The aim was to find the share of S replaced by O for which the volume per atom of ZnS (zinc blende) equals 19.1 Å³ within 0.4 Å³. All runs used PET-OMAD-S in UPET. Calculations are available only at the following settings: 0, 25, 50, 75 and 100 %.

At 100 %, the calculation gives 11.8 Å³. A value below the target at the limiting setting restricted the search to the settings on the opposite side. Accordingly, 50 % was chosen for the second run, and it gave 15.1 Å³. The direction was correct but the step too small, and a further run at 0 % yields 19.2 Å³. With the target of 19.1 Å³ reproduced within the tolerance, the search is complete.